At what pressure does TaBi2SbO10 (P4mm) attain a density of 5.38 g/cm³, to within 0.02 g/cm³? Calculations with PBEsol in VASP 6.6.1 are used to answer this. Calculations are available only at the following settings: 0, 1.5, 3 and 4.5 GPa.

Starting at 0 GPa, one obtains 5.03 g/cm³.

So far the value is too low. It is known that pressure raises the density. The search therefore moves to 3 GPa, and the result is 5.28 g/cm³.

The last two results, joined by a straight line, point to about 4.2 GPa. Calculation at the nearest available setting, 4.5 GPa, returns 5.39 g/cm³.

With 5.39 g/cm³ at 4.5 GPa, the target of 5.38 g/cm³ is met. The search required three runs.